Here we search for the biaxial strain in the (001) plane that brings the effective electron mass of NaPN2 (I-42d) to 0.79 mₑ, to within 0.01 mₑ. Each trial is a calculation with PBE in SIESTA 5.4.2. Only -2.4, -1.6, -0.8 and 0 % are available as settings for the runs, and any answer must be chosen from among them.

Our first calculation, at −1.6 %, yields 0.81 mₑ. The value is above the target. Since one run does not show the direction, we try −0.8 % next and get 0.87 mₑ. Since the result got worse, we go in the opposite direction to −2.4 % and obtain 0.76 mₑ. The target 0.79 mₑ lies between the results for −2.4 % and −1.6 %, which are neighbouring settings, yet neither result falls within the tolerance. The closer of the two is −1.6 %, with 0.81 mₑ. A straight line between the two results would reach the target at about −1.92 %.